**Searching crystals that contain bismuth for a target band gap**

This search goes through 10 crystals that contain bismuth looking for a band gap of 1.35 eV within 0.10 eV. The band gap of each candidate comes from a separate HSE03 calculation in VASP. We started from structures that had been relaxed with PBE.

We already have the mean atomic mass of all candidates. Here it is:

<table>
<tr><th>candidate</th><th>mean atomic mass (u)</th></tr>
<tr><td>VBi2SbO8 (P-1)</td><td>59.9</td></tr>
<tr><td>Ba3BiN (P6_3/mmc)</td><td>127.0</td></tr>
<tr><td>TaBiSe4 (Cmmm)</td><td>117.6</td></tr>
<tr><td>Rb6BiAs (P4/mmm)</td><td>99.6</td></tr>
<tr><td>V4AgBiO12 (P-1)</td><td>39.6</td></tr>
<tr><td>CdBi2S4 (I-42d)</td><td>94.1</td></tr>
<tr><td>ScBiO3 (R3c)</td><td>60.4</td></tr>
<tr><td>Bi2S3 (Pnma)</td><td>102.8</td></tr>
<tr><td>Al3In2Bi5 (R3m)</td><td>135.5</td></tr>
<tr><td>Fe2RuBiO6 (R3)</td><td>51.8</td></tr>
</table>

Earlier results for crystals that contain bismuth show that those with a higher mean atomic mass mostly have a smaller band gap. This guides which candidate to try next.

First up is VBi2SbO8. The calculation gives a band gap of 2.04 eV. That is too high, so we move to a crystal with a higher mean atomic mass: CdBi2S4, at 94.1 u. It gives 1.38 eV. The result lies within the tolerance, which makes this crystal the answer.